Runs with r2SCAN in GPAW determine at which strain along [001] under uniaxial stress the density of SrSi2 (I4_1/amd) equals 3.479 g/cm³, within 0.004 g/cm³. We can run calculations only at -2.4, -1.2, 0, +1.2 and +2.4 %.

We start at -2.4 % and obtain 3.518 g/cm³. The current result is too high, and stretching a crystal usually lowers its density. The next run therefore uses 0 % and yields 3.480 g/cm³. This lies within the tolerance of the target, so the search ends here.